The question is at which biaxial strain in the (0001) plane the strain normal to the plane of Al2PN (P3m1) reaches -1.165 %, within 0.100 %. I answered it with PBEsol calculations in Quantum ESPRESSO. Only the following settings are available for the runs: -2.4, -1.2, +1.2 and +2.4 %.

At -1.2 % the result is 0.868 %.

At this point the result is too high. The physics helps here: a crystal that is stretched in a plane usually gets thinner across it. So +2.4 % is the sensible next step, and it returns -1.229 %.

That meets the target within the tolerance, and the search ends here.

For exactly -1.165 %, interpolation between the runs gives about +2.29 %.